### A worked example: pressure and the mean nearest-neighbour distance of Pt4SiGe (C2/m)

Our question: at what pressure does the mean nearest-neighbour distance of Pt4SiGe (C2/m) reach 2.472 Å, within 0.001 Å? We answer it with PET-OMat-S calculations in UPET. The answer must come from the settings we can actually run. Those are 0, 1.5, 3 and 6 GPa, and only those.

Our starting point is 6 GPa. There the value is 2.456 Å.

So far the value is too low. Since pressure usually brings the atoms closer together, the search moves to 1.5 GPa. That run gives 2.472 Å.

That meets the tolerance. No further runs are needed.